**Finding the crystal among crystals of space group C2/m that contain oxygen with the wanted band gap**

Which of these 8 crystals of space group C2/m that contain oxygen has a band gap of 3.8 eV, within 0.1 eV? We calculate the band gap one candidate at a time with PBEsol in GPAW 26.7.0. The table below collects the formation energy of each candidate, taken from earlier calculations.

```
candidate    formation energy (eV/atom)
TiFeBi2O6                         -1.62
Ge2OF5                            -2.21
Ti4Pb2Cl2O9                       -2.47
LaLuO3                            -3.45
Hf5P5O2                           -1.58
Hf5As5O2                          -1.40
Hf5N5O2                           -2.20
ZrHfTi2O8                         -3.26
```

In earlier results for crystals of space group C2/m that contain oxygen, those with a higher formation energy have tended to show a smaller band gap, and we use that to choose the next candidate.

Our first calculation, for Ti4Pb2Cl2O9, gives 2.0 eV. Too low. Going to a lower formation energy, we tried ZrHfTi2O8 (-3.26 eV/atom) and got 2.1 eV. To bring the value up to the target, we chose a crystal with a lower formation energy, namely LaLuO3 at -3.45 eV/atom. The result is 3.8 eV. With that, we have found the crystal we wanted, and no further candidates need checking.